The task is to find the thickness of a film with (11-20) faces that brings the minimum direct gap of MgZnO2 (R3m) to 2.14 eV, within 0.01 eV, with PBE+D3(BJ) calculations in CP2K. The calculations start from structures relaxed earlier with PBEsol. Runs could be performed at 4.9, 6.5, 8.1 and 9.7 Å and at no other settings.

The search starts at 9.7 Å, which gives 1.98 eV. The value from the first run, made at an extreme setting, lies below the target. With the search thus confined to one side, 8.1 Å follows and gives 2.04 eV. The direction was right but the step too small, so 4.9 Å is tried next, giving 2.22 eV. Since the target falls between the results at 4.9 Å and 8.1 Å, the next run is at 6.5 Å, which gives 2.15 eV. The result meets the target of 2.14 eV within the tolerance, so the search stops here.